Selection of a crystal by band gap from crystals that contain sulfur

To find which of 12 crystals that contain sulfur reaches a band gap of 3.258 eV to within 0.100 eV, candidates were calculated in turn using PBEsol+D3(BJ) as implemented in GPAW. Before the calculations, the structures were relaxed with r2SCAN. The following table lists the candidates with their previously known mean atomic masses.

| candidate | mean atomic mass (u) |
|---|---|
| NaSbS2 (C2/m) | 52 |
| ZnCdSeS (Pmc2_1) | 72 |
| LiHS (Pcca) | 13 |
| Cd2Hg2SeS3 (P3m1) | 100 |
| AlAgS2 (P-4m2) | 50 |
| CdHgSeS (P3m1) | 106 |
| KAu3S2 (C2/m) | 116 |
| AlAgS2 (R-3m) | 50 |
| Zn2GaAgS4 (Pmn2_1) | 55 |
| Cd4Te2SeS (P-42m) | 102 |
| Zn4TeSe2S (Pmm2) | 72 |
| Mg2SeS (I-42d) | 40 |

In earlier results for crystals that contain sulfur, the band gap mostly falls as the mean atomic mass rises, and this relation guided which candidate came next.

For Cd2Hg2SeS3, the first crystal calculated, the band gap is 0.000 eV. This is too low, so a crystal with a lower mean atomic mass is taken next: LiHS, with a mean atomic mass of 13 u. It gives 3.313 eV. Its result meets the target of 3.258 eV within the tolerance, which identifies it as the crystal sought.